Here we search 10 crystals that contain magnesium for a maximum zone-centre phonon frequency without LO shift of 840 cm⁻¹, allowing 20 cm⁻¹. The calculations use r2SCAN in VASP and treat one candidate at a time. The following table gives the volume per atom for each candidate, as obtained in earlier calculations.

\begin{tabular}{lrr}
\hline
candidate & structure & volume per atom (Å³) \\
\hline
Mg3Be2Se4S & I-4m2 & 21.61 \\
Mg3As2 & Pn-3m & 23.33 \\
MgHgS2 & R-3m & 24.08 \\
MgPtSb & half-Heusler & 20.71 \\
MgHfO3 & cubic perovskite & 13.16 \\
MgAg & Cmcm & 18.65 \\
MgAuSb & half-Heusler & 22.60 \\
Mg3BiAs2P & P-6m2 & 29.50 \\
MgSiO3 & R32 & 8.62 \\
MgGeN2 & P3m1 & 11.94 \\
\hline
\end{tabular}

Among crystals that contain magnesium, a larger volume per atom has mostly gone together with a lower maximum zone-centre phonon frequency without LO shift in earlier results. This helps us decide which candidate to try next.

The first candidate is Mg3BiAs2P, and its maximum zone-centre phonon frequency without LO shift comes out as 427 cm⁻¹. That lies below the target, so we look for a smaller volume per atom. The choice is MgAg, whose volume per atom is 18.65 Å³, and the result is 226 cm⁻¹. This result for MgAg lies further from the target, which the rule of thumb did not predict. So the volume per atom is only part of the picture, and we carry on. We are below the target, and a crystal with a smaller volume per atom comes next: MgSiO3, at 8.62 Å³. Its result is 843 cm⁻¹. That matches the target of 840 cm⁻¹, so this is the crystal we wanted, and the search is complete after three runs.